### Selecting among crystals that contain palladium by density

The task is to find, among 14 crystals that contain palladium, a crystal with a density of 11.225 g/cm³. The tolerance is 0.200 g/cm³. The calculations use PBEsol in VASP, one candidate at a time.

The mean atomic mass of all candidates is already available. It is listed below.

| candidate | structure | mean atomic mass (u) |
|---|---|---|
| Co2AgPd2Si5 | P4mm | 58 |
| ZnNiAuPd | F-43m | 107 |
| PdIrSiGe | Pmn2_1 | 100 |
| CrPd3 | Cu3Au type | 93 |
| CoNi2Pd3Si3 | P3m1 | 64 |
| MnPd2Ge | Heusler | 85 |
| CrNiPdPt | P2/m | 103 |
| Cr2PdRu | P4/mmm | 78 |
| Al3Pd3PtGe | R3 | 83 |
| AuPd2Sn | P4/mmm | 132 |
| In3Pd | Cu3Au type | 113 |
| MnNi5PdPt | Pmmm | 81 |
| Pd2SiGe | Pmc2_1 | 78 |
| TiFePd6 | P4/mmm | 93 |

Among crystals that contain palladium, a higher mean atomic mass mostly goes with a higher density. Earlier results show this. We use it to choose the next candidate.

1. The first candidate is Al3Pd3PtGe. Its density comes out at 9.586 g/cm³.
2. The value is too low. We therefore choose a crystal with a higher mean atomic mass. That crystal is PdIrSiGe, with 100 u. It gives 11.111 g/cm³.

This value is close enough to 11.225 g/cm³. The search is complete after two runs.